The runs below seek the pressure at which AlGa3P4 (Amm2) has a volume per atom of 19.476 Å³, within 0.070 Å³. All of them were carried out with SevenNet-l3i5 in SevenNet. Calculations in this data set can be run only at 0, 1.5, 3, 4.5 and 6 GPa, and no intermediate settings are available.

A first calculation at 0 GPa returns 20.813 Å³. The value so far was too high, and since pressure lowers the volume per atom, the search moved to 3 GPa, which gave 20.078 Å³. A linear estimate from the last two runs places the target near 5.5 GPa, so the next run is made at the nearest available setting, 6 GPa. It yields 19.459 Å³. That result lies close enough to the target of 19.476 Å³, and no further runs were needed.